At what pressure is the lattice parameter c of GeAs2Te2S2 (Cm) 10.995 Å, to within 0.030 Å? We find out with PBEsol calculations in VASP. Runs are possible only at 0, 2, 4 and 6 GPa.

At 0 GPa, the first result is 11.199 Å. Because pressure usually shortens the lattice parameters, a value that is too high calls for a step toward 2 GPa. That run yields 10.975 Å. With 10.975 Å at 2 GPa, the search ends after two runs.